## Finding the right pressure for a target band gap in Nb2Pd3Se8 (Pbam)

At which pressure does the band gap of Nb2Pd3Se8 (Pbam) come to 0.30 eV, within 0.01 eV? I tried to answer this with PBEsol calculations in Quantum ESPRESSO. I could only run the calculations at 0, 1.5, 3 and 6 GPa, so the answer has to come from those settings.

I began with 0 GPa, which gives 0.44 eV.

At the edge of the available range, the first setting gives a value above the target. The search is thus restricted to one side. Setting 1.5 GPa is tried next and yields 0.35 eV.

Fitting a straight line to the last two runs points to about 2.3 GPa. The nearest setting, 3 GPa, gives 0.30 eV.

This is within the tolerance, so the search is over.